At what strain along [0001] under uniaxial stress does the band gap of BeO (wurtzite) come to 7.33 eV, within 0.02 eV? To find out, we ran PBE calculations in Elk at several settings. Structure relaxation was done separately with PBEsol before the calculations shown here. Because runs can only be done at -3, -1.5, 0, +1.5 and +3 %, the question has to be settled at one of these settings.

A first run at 0 % comes out at 7.65 eV. That is above the target. To see which way the value moves, we also ran at +3 % and obtained 7.33 eV. This lies within the tolerance of the target, so the search ends here, after two runs.